Which of these 14 crystals of space group Pmmm that contain molybdenum has a formation energy of -0.4147 eV/atom, within 0.0200 eV/atom? We calculate the formation energy one candidate at a time with PET-MAD-S 1.6 in UPET. The mean atomic mass of each candidate is already known and listed here.

<table>
<tr><th>candidate</th><th>mean atomic mass (u)</th></tr>
<tr><td>TaW2Mo</td><td>161.1</td></tr>
<tr><td>WMo</td><td>139.9</td></tr>
<tr><td>AgPtW3Mo3</td><td>142.8</td></tr>
<tr><td>Ti3MoSi4</td><td>44.0</td></tr>
<tr><td>Ta3Mo5</td><td>127.8</td></tr>
<tr><td>WMoB8</td><td>36.6</td></tr>
<tr><td>Ta3MoC4</td><td>85.9</td></tr>
<tr><td>ZrTi2MoSi4</td><td>49.4</td></tr>
<tr><td>Ru3Mo</td><td>99.8</td></tr>
<tr><td>Ti2NbRu4Mo</td><td>86.1</td></tr>
<tr><td>VMoSi2</td><td>50.8</td></tr>
<tr><td>Hf2TiMoSi4</td><td>76.6</td></tr>
<tr><td>TaNbMo2Si4</td><td>72.3</td></tr>
<tr><td>TiMoSi2</td><td>50.0</td></tr>
</table>

Among crystals of space group Pmmm that contain molybdenum, a higher mean atomic mass has mostly gone with a higher formation energy in earlier results. That guides which candidate we try.

We start with ZrTi2MoSi4: -0.3764 eV/atom. Above the target, so a lower mean atomic mass is next: Ti3MoSi4 with 44.0 u. Result: -0.4102 eV/atom. This is the crystal we were after, found after two runs.